# Search over biaxial strain in the (100) plane for a target mean nearest-neighbour distance in Cu5AgSn2 (Pm)

Using MACE-MPA-0 in MACE 0.3.16, we searched for the biaxial strain in the (100) plane that brings the mean nearest-neighbour distance of Cu5AgSn2 (Pm) to 2.6616 Å, with a tolerance of 0.0003 Å. Only the settings 0, +1, +2 and +3 % were available for runs, and no values between them have been computed.

The first run, at +3 %, gave 2.6501 Å.

Since the first result was too low and had come from a setting at the edge of the range, every remaining candidate lay on a single side of it. The search moved to +2 %, and this run gave 2.6570 Å.

A straight line through the last two runs reaches the target at about +1.3 %. The nearest available setting is +1 %, and the run there gave 2.6608 Å.

Since the previous step moved the right way without reaching the target, the next run was placed further on, at 0 %, giving 2.6621 Å.

The search ended without a setting that meets the tolerance. The target of 2.6616 Å lies between the results for the neighbouring settings 0 % and +1 %, but neither comes close enough, and the nearer of the two is 0 % with 2.6621 Å. A straight line between the two results reaches the target at about +0.4 %.